The following question is considered: at which strain along [001] under uniaxial stress is a volume per atom of 19.409 Å³ obtained for ScAg (CsCl type), within 0.005 Å³? It is answered by calculations with PET-OMAD-S in UPET 0.3.1. The settings open to calculation are restricted to 0, +1, +2 and +3 %.

The starting point is 0 %, for which 19.314 Å³ is found. The value obtained so far is too low. Since stretching a crystal usually gives it more volume, the next run is made at +1 %, which gives 19.347 Å³. A linear estimate from the last two runs places the target at about +2.9 %. The run is therefore made at +3 %, the nearest available setting, and yields 19.409 Å³. This is within the tolerance, and the search ends.